Suppose we need a formation energy of -2.4441 eV/atom, within 0.1000 eV/atom, and have 13 crystals of space group I4/mmm to choose from. Using PBEsol in GPAW 26.7.0, we calculate the formation energy of one candidate after another.

The table below lists the mean nearest-neighbour distance of every candidate, taken from earlier calculations.

\begin{tabular}{lr}
\hline
candidate & mean nearest-neighbour distance (Å) \\
\hline
Cr2Tl & 2.54 \\
LaPd2As2 & 2.67 \\
Ba2Bi & 3.58 \\
YSc2InN4 & 2.30 \\
CaRh2P2 & 2.46 \\
Li3Al & 2.84 \\
CaFe2P2 & 2.35 \\
TaAl2Pt & 2.79 \\
La2CuO4 & 2.13 \\
Cu2Pt & 2.52 \\
InCo2Ni & 2.59 \\
Ti2Al12WMo & 2.68 \\
K2MgCl2F2 & 2.24 \\
\hline
\end{tabular}

Earlier results for crystals of space group I4/mmm show that those with a larger mean nearest-neighbour distance mostly have a higher formation energy. We use this to guide the choice. First comes CaRh2P2: -1.0124 eV/atom. Too high. We pick a crystal with a smaller mean nearest-neighbour distance, La2CuO4 (2.13 Å), and get -2.6159 eV/atom. Fitting a straight line to the last two points suggests a mean nearest-neighbour distance of about 2.17 Å. The candidate closest to that is K2MgCl2F2 (2.24 Å): -2.4550 eV/atom. After three runs, K2MgCl2F2 reaches -2.4550 eV/atom, which meets the target of -2.4441 eV/atom.